Which biaxial strain in the (0001) plane gives Ba2LaIrO6 (R-3) a density of 7.269 g/cm³, within 0.008 g/cm³? We answer this with PET-OMat-S calculations in UPET. We restrict the search to -2.4, -1.2, 0, +1.2 and +2.4 %, since these are the only settings at which a run is possible.

Our first setting is 0 %. It gives 7.214 g/cm³. The last value is too low, and stretching a crystal usually lowers its density. So we step to -2.4 %, where the calculation returns 7.288 g/cm³. Between -2.4 % and 0 % the value crosses the target, so -1.2 % comes next. It yields 7.268 g/cm³. That value lies close enough to the target, 7.269 g/cm³, and we stop after three runs.

For reference, the table sets out all the runs so far, from first to last.

| strain (%) | density (g/cm³) |
|---|---|
| 0 | 7.214 |
| -2.4 | 7.288 |
| -1.2 | 7.268 |